### ZnGeSn2O4 (Cm): finding the biaxial strain in the (100) plane that gives a target strain normal to the plane

This study searches for the biaxial strain in the (100) plane that brings the strain normal to the plane of ZnGeSn2O4 (Cm) to -0.111 %, to within 0.030 %, using PBE calculations in VASP. Runs can be performed at -2.4, -1.2, +1.2 and +2.4 %, and at no settings in between.

A first calculation at +2.4 % returns -0.211 %.

At this point the result is too low. It is known that a crystal that is stretched in a plane usually gets thinner across it. This points the search toward +1.2 %, where the value is -0.127 %. That value is close enough to the target of -0.111 %, and no further runs are needed.